Using RPBE in VASP 6.6.1, we determined the volume per atom required for the pressure of Pt (bcc) to equal -0.2 GPa within 2.0 GPa. Runs are available at 14.844, 15.488, 16.133, 17.425 and 18.069 Å³ and at no other settings.

We began at 15.488 Å³, which yielded 9.5 GPa. The current result was too high, and given that a smaller volume means a higher pressure, the appropriate next setting was 17.425 Å³. This run returned -13.9 GPa. The last two results, joined by a straight line, point to about 16.29 Å³. A calculation at the nearest available setting, 16.133 Å³, gave -0.4 GPa. The result is within the tolerance, and no further runs were needed. In total the search took three runs.